# Searching crystals of space group P6/mmm for a chosen density

Here the task was to find, among 10 crystals of space group P6/mmm, a crystal with a density of 13.4 g/cm³ (tolerance 0.3 g/cm³). We worked through them one by one with PBEsol+D3(BJ) calculations in GPAW.

The mean atomic mass of every candidate was already known and was listed as follows.

<table>
<tr><th>candidate</th><th>mean atomic mass (u)</th></tr>
<tr><td>Hf</td><td>178.5</td></tr>
<tr><td>ZrB2</td><td>37.6</td></tr>
<tr><td>WB2</td><td>68.5</td></tr>
<tr><td>MgB2</td><td>15.3</td></tr>
<tr><td>CrB2</td><td>24.5</td></tr>
<tr><td>HfB2</td><td>66.7</td></tr>
<tr><td>TiB2</td><td>23.2</td></tr>
<tr><td>NbB2</td><td>38.2</td></tr>
<tr><td>Ti</td><td>47.9</td></tr>
<tr><td>Fe2Ge</td><td>61.4</td></tr>
</table>

Earlier results for crystals of space group P6/mmm showed that those with a higher mean atomic mass mostly had a higher density. We used that to guide the choice.

We started with CrB2, which gave 5.6 g/cm³. With the result below the target, we chose WB2, which had a higher mean atomic mass at 68.5 u, and got 13.4 g/cm³. So this was the crystal we had been looking for.